### Adjusting biaxial strain in the (100) plane to reach a target mean nearest-neighbour distance in SiGe (Pmma)

Target for this series: a mean nearest-neighbour distance of 2.3573 Å for SiGe (Pmma), within 0.0030 Å, by adjusting the biaxial strain in the (100) plane. Calculations are done with r2SCAN+rVV10 in VASP 6.6.1. The accessible settings are limited to -2.4, -1.2, 0, +1.2 and +2.4 %, and the answer is therefore confined to these values.

The initial run at 0 % returned 2.3828 Å. Given that stretching a crystal usually moves its atoms apart, a value that is too high indicates on which side the next setting should lie. Accordingly, -1.2 % was chosen and gave 2.3689 Å.

A linear estimate from the last two results places the target near -2.2 %. The run at -2.4 %, the closest setting available, gave 2.3560 Å. This result falls within the accepted tolerance around the target of 2.3573 Å. No further setting was tested.